**Locating a crystal with a set maximum zone-centre phonon frequency without LO shift among crystals of space group Fm-3m that contain aluminium**

Objective: a maximum zone-centre phonon frequency without LO shift of 322.6 cm⁻¹ ± 20.0 cm⁻¹ among 9 crystals of space group Fm-3m that contain aluminium. Method: MACE-MPA-0 in MACE, one candidate per run. For each candidate, the bulk modulus from earlier calculations is as follows.

| candidate | bulk modulus (GPa) |
|---|---|
| Ti3Al | 120.4 |
| LuScAl2O6 | 207.8 |
| KHf2AlO6 | 143.7 |
| Ba2AlOsO6 | 154.9 |
| Ca2AlSbO6 | 161.8 |
| La2ScAlO6 | 178.7 |
| Ba2NbAlO6 | 158.7 |
| Zr6AlSnC2 | 130.0 |
| Ba2AlSbO6 | 143.8 |

Among crystals of space group Fm-3m that contain aluminium, a higher bulk modulus has mostly gone with a higher maximum zone-centre phonon frequency without LO shift in earlier results, and the search uses this to choose the next candidate.

1. Run 1: Zr6AlSnC2, 409.8 cm⁻¹.
2. Too high. Moving to a lower bulk modulus, Ti3Al (120.4 GPa) is calculated and yields 324.8 cm⁻¹.

This crystal meets the target, and no further candidates need to be checked.